For NbAl3 (I4/mmm), the strain along [110] under uniaxial stress is varied until the Drude plasma energy comes to 1.603 eV, within 0.005 eV. The calculations use PBEsol in VASP 6.6.1. Only the settings -2, -1, 0, +1 and +2 % are available for runs.

At 0 %, the result is 1.686 eV.
Too high. To find the direction, a second run follows at +2 %, giving 1.605 eV.
This is within the tolerance, and the search ends after two runs.